The target is a mean nearest-neighbour distance of 1.8854 Å for RuO2 (rutile), within 0.0020 Å. To find the thickness of a film with (100) faces that gives it, runs with PET-OMAD-S in UPET were made. Runs are restricted to 4.5, 6.7, 8.9 and 11.2 Å, and no intermediate settings can be computed.

At 8.9 Å, the first run gives 1.9123 Å. Since the value is too high and the direction is not yet known, a second run follows at 4.5 Å, giving 1.8867 Å. With this, the search is complete after two runs.